### Dependence of the ionisation energy of Bi2Sb4Te9 (single layer) on biaxial strain in its plane

The aim is the biaxial strain in its plane giving Bi2Sb4Te9 (single layer) an ionisation energy of 5.384 eV, within 0.010 eV, found by rSCAN calculations in VASP 6.6.1. The crystal structures were relaxed beforehand with PBE. Values exist only at -2, -1, 0, +1 and +2 %, with no intermediate settings.

The search starts at 0 %, with 5.334 eV. The result falls short of the target, and a single run fixes no direction, so a trial at +1 % is made, giving 5.391 eV.

This meets the target within the tolerance and concludes the search. The exact target of 5.384 eV corresponds, by interpolation, to about +0.88 %.